# Selection among crystals that contain molybdenum by maximum zone-centre phonon frequency without LO shift

Which of 9 crystals that contain molybdenum has a maximum zone-centre phonon frequency without LO shift of 315.9 cm⁻¹ within 20.0 cm⁻¹? Candidates are calculated one at a time with SevenNet-0 in SevenNet 0.13.0. For each candidate, mean nearest-neighbour distance is already available from earlier calculations:

| candidate | structure | mean nearest-neighbour distance (Å) |
|---|---|---|
| Ba2FeMoO6 | Fm-3m | 2.172 |
| Mo4N3 | I4/mmm | 2.131 |
| CrMoN2 | Pmm2 | 2.074 |
| WMo | Cmme | 2.712 |
| Nb2V2WMo | C2/m | 2.684 |
| TiMoSi | P-62m | 2.571 |
| TaMo3CN3 | P3m1 | 1.968 |
| VMo7 | P4/mmm | 2.720 |
| W2MoN3 | Imm2 | 2.178 |

Among crystals that contain molybdenum, mean nearest-neighbour distance and maximum zone-centre phonon frequency without LO shift mostly move in opposite directions in earlier results: a larger mean nearest-neighbour distance goes with a lower maximum zone-centre phonon frequency without LO shift. The search uses this.

The search starts with W2MoN3, which gives 505.5 cm⁻¹. The result is above the target, so the next candidate has a larger mean nearest-neighbour distance: TiMoSi, at 2.571 Å. It gives 396.3 cm⁻¹. To bring the value down, a crystal with a larger mean nearest-neighbour distance is taken: Nb2V2WMo, at 2.684 Å. Its result is 220.7 cm⁻¹. Search closed without a match. The results so far and the search rule place the wanted crystal at a mean nearest-neighbour distance between 2.571 Å and 2.684 Å. None of the untried candidates falls in that interval. Closest result: TiMoSi, at 396.3 cm⁻¹.